**Selecting from films with (110) faces by ionisation energy**

The question is which of 10 films with (110) faces has an ionisation energy of 5.0 eV. A tolerance of 0.1 eV is allowed. Each candidate is calculated one at a time with WC in GPAW. The crystal structures were relaxed beforehand with r2SCAN. The band gaps below are taken from earlier calculations, one per candidate.

```
candidate	crystal structure	film	band gap (eV)
BeSiAs2(110)	I-42d	11.3 Å	0.438
GaAs(110)	zinc blende	6.0 Å	0.252
TiSnS4(110)	Imma	10.0 Å	0.849
CsTlICl(110)	P4mm	10.3 Å	2.903
Al4CO4(110)	Cmc2_1	9.6 Å	0.206
Ga2InP3(110)	Cmc2_1	7.7 Å	1.789
ScAsO4(110)	I4_1/amd	9.5 Å	3.486
BeS(110)	zinc blende	20.7 Å	4.159
TiO2(110)	I4_1/amd	4.0 Å	1.861
GaCuS2(110)	I-42d	7.5 Å	1.462
```

Earlier results for films with (110) faces show a pattern. Those with a larger band gap mostly have a higher ionisation energy. This guides the choice.

The first candidate is BeS(110). Its ionisation energy comes out as 6.4 eV. This is too high. So a crystal with a smaller band gap comes next. That is TiO2(110), with a band gap of 1.861 eV. It gives 6.0 eV. Too high. The next candidate needs a smaller band gap. We take BeSiAs2(110), at 0.438 eV. The result is 5.2 eV. The result lies above the target. So we move to a smaller band gap. Al4CO4(110), with 0.206 eV, gives 4.2 eV. The value falls short of the target. We pick a larger band gap. GaAs(110) has 0.252 eV and yields 5.1 eV. The result meets 5.0 eV. So this crystal is the answer.